Which of 9 crystals that contain aluminium reaches a Debye temperature of 510 K, within 8 K? Candidates are calculated one after another with PET-OMat-S in UPET.

Earlier calculations give the mean nearest-neighbour distance for each candidate:

| candidate | structure | mean nearest-neighbour distance (Å) |
|---|---|---|
| BaAlAg2 | R-3m | 2.9057 |
| Sc2Al3InN6 | C2/m | 2.0041 |
| AlMo | Cmmm | 2.6997 |
| Al3CuIr | P3m1 | 2.4897 |
| Al2Ni3Cu3 | P-4m2 | 2.5060 |
| Al3As2N | I-4m2 | 2.2309 |
| MnAl2W | P4/mmm | 2.7367 |
| Ti4Al2BiSb | Pmm2 | 2.8297 |
| Al3BAs2P2 | Fmm2 | 2.1929 |

Earlier results for crystals that contain aluminium show that those with a larger mean nearest-neighbour distance mostly have a lower Debye temperature. This guides the choice of the next candidate. Candidate one, BaAlAg2, yields 186 K. To raise the value, Al3BAs2P2 (mean nearest-neighbour distance 2.1929 Å, so smaller) is tried: 506 K. That meets the target within the tolerance. This crystal is the one sought, and the search ends here.